# Matching a required surface energy among films with (11-20) faces

The search covers 14 films with (11-20) faces for a surface energy of 0.72 J/m² ± 0.10 J/m². Each candidate is calculated separately with PBE in Quantum ESPRESSO. Earlier calculations provide the following mean nearest-neighbour distances for the candidates.

<table>
<tr><th>candidate</th><th>crystal structure</th><th>film</th><th>mean nearest-neighbour distance (Å)</th></tr>
<tr><td>ZnCdTe2(11-20)</td><td>P3m1</td><td>4.5 Å</td><td>2.6522</td></tr>
<tr><td>TaVC2(11-20)</td><td>R-3m</td><td>7.7 Å</td><td>2.0595</td></tr>
<tr><td>WMoN2(11-20)</td><td>P6_3/mmc</td><td>7.2 Å</td><td>2.1078</td></tr>
<tr><td>In2SbP(11-20)</td><td>P3m1</td><td>4.4 Å</td><td>2.5937</td></tr>
<tr><td>MnFeTe2(11-20)</td><td>P-3m1</td><td>4.1 Å</td><td>2.6790</td></tr>
<tr><td>ZnHgBiBr(11-20)</td><td>P3m1</td><td>7.0 Å</td><td>2.6906</td></tr>
<tr><td>TiVC2(11-20)</td><td>R-3m</td><td>4.5 Å</td><td>2.0330</td></tr>
<tr><td>HgGeAsN(11-20)</td><td>P3m1</td><td>7.7 Å</td><td>2.0630</td></tr>
<tr><td>MgCdTe2(11-20)</td><td>P3m1</td><td>4.6 Å</td><td>2.7628</td></tr>
<tr><td>Bi(11-20)</td><td>R-3m</td><td>11.4 Å</td><td>3.0112</td></tr>
<tr><td>NiPd(11-20)</td><td>WC type</td><td>8.1 Å</td><td>2.4738</td></tr>
<tr><td>Y4CdAs4S(11-20)</td><td>R3m</td><td>4.5 Å</td><td>2.7310</td></tr>
<tr><td>AlInP2(11-20)</td><td>R3m</td><td>8.1 Å</td><td>2.4042</td></tr>
<tr><td>SiPb(11-20)</td><td>wurtzite</td><td>6.6 Å</td><td>2.7342</td></tr>
</table>

In earlier results for films with (11-20) faces, the mean nearest-neighbour distance and the surface energy mostly move in opposite directions. A candidate with a larger mean nearest-neighbour distance is therefore expected to have a lower surface energy.

Candidate one, MgCdTe2(11-20), yields 0.20 J/m².

The result is below target. Next is ZnCdTe2(11-20), with a smaller mean nearest-neighbour distance of 2.6522 Å, giving 0.14 J/m².

ZnCdTe2(11-20) shifted the value the wrong way. Mean nearest-neighbour distance does not account for everything here. To raise the value, AlInP2(11-20) (mean nearest-neighbour distance 2.4042 Å, so smaller) is tried: 0.67 J/m².

With this result inside the tolerance, this crystal is the answer. The search ends.